At which biaxial strain in the (0001) plane does GaInTeSe (R3m) have a strain normal to the plane of -0.994 %? We accept a deviation of 0.200 %. The calculations use PBE+D3(BJ) in VASP 6.6.1. Pick the setting from this list: -2.4, -1.2, +1.2 and +2.4 %. Other values cannot be run.

The search starts at -2.4 %, with a result of 1.649 %.

So far the result is too high. We use a known fact here: a crystal that is stretched in a plane usually gets thinner across it. This points to +1.2 %, which gives -0.865 %.

This lies within the tolerance. The search took two runs.